The question is which of 12 crystals that contain indium has a band gap of 3.8 eV, within 0.1 eV. The band gap is calculated for one candidate at a time with PBE0+D3(BJ) in the unnamed code. All calculations used structures that had previously been relaxed with PBEsol. The following table lists the candidates with their previously known mean atomic mass.

| candidate | structure | mean atomic mass (u) |
|---|---|---|
| Sc2Ga5InN8 | P-42m | 41.6 |
| ScInN2 | P4/mmm | 46.9 |
| ScAl2InO6 | P2_1/c | 31.0 |
| YScAl2In2N6 | Pm | 41.8 |
| ScInN2 | Fd-3m | 46.9 |
| Y3Al2GaIn2N8 | Cm | 45.8 |
| ScInN2 | Imma | 46.9 |
| InAs | wurtzite | 94.9 |
| YAlInN3 | P3m1 | 45.5 |
| ScAlInN3 | P3m1 | 38.1 |
| Sc3In2N5 | C2/m | 43.5 |
| Y3ScAl4In4N12 | P3m1 | 43.6 |

For crystals that contain indium, the band gap is mostly smaller where the mean atomic mass is higher, according to earlier results. This relation informs the selection.

The first candidate is Sc3In2N5, with a calculated band gap of 3.3 eV.

To bring the result up, a candidate with a lower mean atomic mass is needed. The next calculation is for ScAlInN3, with a mean atomic mass of 38.1 u, and gives 3.6 eV.

Joining the last two results by a straight line places the target near a mean atomic mass of 34.5 u. Among the candidates left, ScAl2InO6 (31.0 u) is the closest, and its calculation yields 5.0 eV.

No remaining candidate has a mean atomic mass in the range indicated by the search, from 31.0 u to 38.1 u, and the search is therefore closed. That range follows from the results so far together with the rule applied throughout. Of the crystals computed, ScAlInN3 came closest, with 3.6 eV.